The task is to find the pressure at which SrTiO3 (cubic perovskite) has a change in volume per atom of -1.7 %, within 0.1 %. I use rigid-ion Morse in LAMMPS 22 Jul 2025 for the calculations. Runs are available at 1.5, 3, 4.5 and 6 GPa and at no other setting.

At 1.5 GPa, the first result is -0.9 %.

Because the first setting was already the last one available in its direction, a value that is too high leaves me with one side to search. I pick 3 GPa and obtain -1.7 %.

Close enough: the search finishes here, after two runs in total.